We search 9 crystals of four elements for a maximum zone-centre phonon frequency without LO shift of 415.21 cm⁻¹ within 20.00 cm⁻¹, running MACE-MPA-0 in MACE on one candidate after another. Below, the table shows the mean atomic mass already available for all candidates.

| candidate | mean atomic mass (u) |
|---|---|
| GdGa2InO6 (Cm) | 50.8 |
| NbSnPb2Se6 (P4/mmm) | 110.0 |
| Ti3Ta2CuPt4 (P4mm) | 134.9 |
| CoNiSiGe (Pmn2_1) | 54.6 |
| Li4AlAgPd2 (R-3m) | 46.9 |
| YCuSeO (R3m) | 61.9 |
| Na2TiMoO6 (P4/mmm) | 28.6 |
| V2CoRuSi2 (Pmn2_1) | 53.0 |
| AlGa4InN6 (P3m1) | 42.1 |

For crystals of four elements, earlier results link a higher mean atomic mass to a lower maximum zone-centre phonon frequency without LO shift in most cases, and the search follows this trend.

The search begins with Na2TiMoO6. Its maximum zone-centre phonon frequency without LO shift comes out at 815.00 cm⁻¹.

Above target. Next comes NbSnPb2Se6, with a higher mean atomic mass (110.0 u), and the result is 255.90 cm⁻¹.

Too low. The next choice is YCuSeO, with a lower mean atomic mass of 61.9 u, and it returns 347.81 cm⁻¹.

To raise the value, we pick a crystal with a lower mean atomic mass, V2CoRuSi2 at 53.0 u. It gives 425.05 cm⁻¹.

That result matches the target within the tolerance, and this crystal is the one the search looks for.